Finding the shear strain between [11-20] and [1-100] at which MgTe (wurtzite) has a given band gap

Find the shear strain between [11-20] and [1-100] for which the band gap of MgTe (wurtzite) equals 3.953 eV, within 0.005 eV. The calculations use revPBE0 and run in VASP. The atomic positions and cells had already been relaxed with r2SCAN. Calculations are available only at 0, +1.5, +3 and +4.5 %.

The first run is at 0 %. It gives 4.061 eV. The first run used a setting at one end of the range, and its value is too high. Only settings on one side remain. The next run uses +1.5 %. It gives 4.029 eV. A straight line through the last two runs reaches the target at about +5.1 %. The nearest setting available is +4.5 %. It gives 3.953 eV. The target of 3.953 eV is reached within the tolerance. The search ends after three runs.